**Which of the crystals that contain magnesium has the required band gap**

Using GPAW at the rSCAN level, we looked for a crystal among 14 crystals that contain magnesium whose band gap is 2.0 eV, within 0.1 eV, one calculation at a time. The volume per atom of each candidate is already known from earlier calculations:

| candidate | volume per atom (Å³) |
|---|---|
| Mg3SbN (Pm-3m) | 16.4 |
| Mg3P2 (Pn-3m) | 21.5 |
| MgZn2Se3 (P3m1) | 23.8 |
| YMg3 (Fm-3m) | 24.4 |
| MgTe2 (Pa-3) | 29.6 |
| Mg3AsN (Pm-3m) | 14.9 |
| Mg2SeS (P4/mmm) | 19.0 |
| LaMg3 (Fm-3m) | 26.4 |
| MgCdS2 (P3m1) | 23.9 |
| MgO (P4_2/mnm) | 12.3 |
| MgCdNF (P3m1) | 15.1 |
| Mg2Ge (antifluorite) | 21.6 |
| SrMg3 (Fm-3m) | 28.5 |
| Ba2MgTeO6 (Fm-3m) | 13.4 |

For crystals that contain magnesium, earlier results show that a larger volume per atom mostly goes with a smaller band gap. The choice of candidate follows this.

1. The first candidate is Ba2MgTeO6, with a band gap of 3.0 eV.
2. Too high. A larger volume per atom should help, so Mg3SbN (16.4 Å³) comes next, giving 1.2 eV.
3. A linear estimate from the last two points suggests a volume per atom near 15.1 Å³. The closest remaining candidate is MgCdNF, at 15.1 Å³, giving 0.0 eV.
4. The result for MgCdNF moved away from the target, against the rule of thumb, so the volume per atom is not all that counts. The search continues. Since the value falls short, we chose Mg3AsN, with a smaller volume per atom of 14.9 Å³, and obtained 2.0 eV.

This meets the target of 2.0 eV, so it is the crystal in question.